Task: find which of 11 crystals of four elements has a cohesive energy of 3.849 eV/atom, within 0.100 eV/atom. Cohesive energy is calculated one candidate at a time with RPA@HF in VASP. The calculations used structures previously relaxed with r2SCAN.

Candidates and their mean atomic mass, known beforehand:

```
candidate  structure  mean atomic mass (u)
Cs2Ca2AsP       P4mm                 75.31
BaBiAsO6        P312                 57.47
AgGeBO4          I-4                 36.47
Sr2SiGeN4        I-4                 41.50
Be2GaCuS4      I-42m                 34.94
Ca2SiGeO6      Fm-3m                 27.69
Ca2SiGeN4        I-4                 29.61
Sr2SiGeO6      Fm-3m                 37.19
ZnAlPSe          R3m                 50.58
AuCSN            R3m                 63.76
InTlTeS4         I-4                 82.15
```

Among crystals of four elements, a higher mean atomic mass has mostly gone with a lower cohesive energy in earlier results. The search uses this to choose candidates.

The search starts with AuCSN: cohesive energy is 3.704 eV/atom.

The result is below target. Next is BaBiAsO6, with a lower mean atomic mass of 57.47 u, giving 3.777 eV/atom.

With this result inside the tolerance, this crystal is the answer. The search ends.